### Volume per atom of Cs2O (R-3m) as a function of biaxial strain in the (0001) plane

At which biaxial strain in the (0001) plane does the volume per atom of Cs2O (R-3m) reach 33.64 Å³, within 0.04 Å³? We answer this with calculations using revPBE+D3(BJ) in SIESTA 5.4.2. Only the following settings can be used in a run: -2.25, -1.5, -0.75 and 0 %.

At −2.25 %, the first run gives 33.06 Å³. At this point the result is too low. It is known that stretching a crystal usually gives it more volume. Applying this, the next setting is −0.75 %, and the run gives 33.65 Å³. This lies within the tolerance around the target, and the search is complete after two runs. If we interpolate between the runs, the setting for exactly 33.64 Å³ is about −0.775 %.